Screening crystals that contain aluminium for a target band gap

Among 15 crystals that contain aluminium, the aim is to find a crystal with a band gap of 1.67 eV, within 0.20 eV. Each candidate is calculated in turn, using HSE06 in the unnamed plane-wave code. Before these calculations, the crystal structures had been relaxed with a different method, PBEsol. The table below gives the mean atomic mass of each candidate, which is available before the search begins.

| candidate | mean atomic mass (u) |
|---|---|
| Al5Ga3N8 (Pm) | 28.51 |
| ZnAlGaO4 (R3m) | 32.30 |
| Al4Sb3As (P-43m) | 68.52 |
| AlCu2Ag (P4mm) | 65.49 |
| MnAlNiRh (Pmmm) | 60.88 |
| ScAlO3 (Pnma) | 23.99 |
| AlGa2InO6 (Cm) | 37.72 |
| YAlO3 (R32) | 32.78 |
| Al3Cu5 (Cmmm) | 49.83 |
| Y2AlGaN4 (R3m) | 41.32 |
| AlGaO3 (R3c) | 28.94 |
| Na2AlNiF7 (Imma) | 24.06 |
| AlGaCu2Rh2Ru2 (P4mm) | 78.97 |
| Al2InN3 (P6_3mc) | 35.13 |
| AlGa2As2P (P3m1) | 57.87 |

Earlier results for crystals that contain aluminium indicate that a higher mean atomic mass mostly goes with a smaller band gap, and the workflow uses this to choose among the candidates.

The first candidate is Al2InN3, whose band gap comes out as 2.47 eV.

This is too high, so the next candidate should have a higher mean atomic mass. The choice is Y2AlGaN4, whose mean atomic mass is 41.32 u, and it gives 1.57 eV.

This crystal satisfies the target within the tolerance, which ends the search after two runs.